Screening films with (11-20) faces for a target electron affinity

This brief records a search among 13 films with (11-20) faces for an electron affinity of 3.08 eV (tolerance 0.06 eV). Each candidate is calculated in turn with VASP 6.6.1 at the HSE06 level. The crystal structures had been relaxed beforehand with r2SCAN. The band gap of each candidate is known from earlier calculations and is listed below.

| candidate | crystal structure | film | band gap (eV) |
|---|---|---|---|
| In3P2N(11-20) | P3m1 | 3.9 Å | 2.55 |
| MnZnS2(11-20) | P3m1 | 5.8 Å | 2.79 |
| NaYbS2(11-20) | R-3m | 7.7 Å | 3.59 |
| ZnSiO3(11-20) | R3m | 9.4 Å | 4.59 |
| Zn4SeS3(11-20) | P3m1 | 9.6 Å | 3.47 |
| MgTe(11-20) | wurtzite | 6.9 Å | 3.48 |
| Sn2Pb3Se4S(11-20) | R3m | 4.2 Å | 1.87 |
| In2SbAs(11-20) | P3m1 | 6.7 Å | 1.33 |
| Al4SbAsP2(11-20) | R3m | 8.1 Å | 1.59 |
| HgSe(11-20) | wurtzite | 8.9 Å | 1.54 |
| InCdSbS(11-20) | R3m | 11.0 Å | 1.48 |
| CdSiSbN(11-20) | P3m1 | 3.9 Å | 2.43 |
| AlGeP(11-20) | P3m1 | 7.8 Å | 1.07 |

Among films with (11-20) faces, a larger band gap has in earlier results mostly gone together with a smaller electron affinity. The search makes use of this tendency.

The first result, for Al4SbAsP2(11-20), is 3.99 eV. The last value being too high, MnZnS2(11-20) follows, with a larger band gap of 2.79 eV. It returns 3.27 eV. The straight line through the two most recent results reaches the target near a band gap of 3.11 eV. Zn4SeS3(11-20), with 3.47 eV, is the closest candidate left. Its result is 3.10 eV. With this result inside the tolerance, the crystal is identified and the search stops.